This search fixes the share of Si replaced by Sn for which Si3GeO8 (P2/m) reaches a shear modulus of 143.2 GPa, give or take 4.0 GPa. Calculations: SevenNet-l3i5+D3(BJ), SevenNet 0.13.0. The setup allows runs at 0, 33.3, 66.7 and 100 % and at no other settings.

Starting point 0 %. Result: 173.8 GPa. At the extreme setting tried first, the value is too high, so only one direction is open. The next run takes 33.3 % and returns 142.2 GPa. The value is close enough to 143.2 GPa, so the search closes after two runs.